Goal: a band gap of 1.766 eV for Pt4SeS7 (single layer), within 0.006 eV, by tuning the biaxial strain in its plane. Calculations: r2SCAN in GPAW. My runs have to be done at one of 0, +0.5, +1 and +2 %.

I started at 0 % and got 1.896 eV. My starting point was already at the end of the range, and the result there was too high. That leaves only one direction to go, so the next run was +0.5 %, which gave 1.868 eV. A straight line through the last two runs reaches the target at about +2.32 %. The nearest setting available is +2 %, which gives 1.768 eV. Good enough: the result is within tolerance, and I made three runs in total.